# The pressure of W (bcc) as a function of biaxial strain in the plane normal to [001]

We want to find the biaxial strain in the plane normal to [001] at which W (bcc) has a pressure of 8.1 GPa, to within 0.9 GPa. The calculations use LDA in the unnamed plane-wave code. Calculations can be done at -3, -2.5, -2, -1.5, -1, -0.5, +0.5, +1, +1.5, +2 and +3 % and at no other settings.

Our first calculation is at +1 %, and it gives -3.9 GPa.

So far the result is too low. We know that stretching a crystal lowers the pressure in it. That points us to +0.5 %, and this run gives -2.0 GPa.

A straight line through the last two runs reaches the target at about -2.16 %. The nearest available setting is -2 %, and it gives 8.5 GPa.

That is within the tolerance, so the search ends here after three runs.

For reference, every run from this section is collected in the following table, from first to last.

```
strain (%),pressure (GPa)
1,-3.9
0.5,-2.0
-2,8.5
```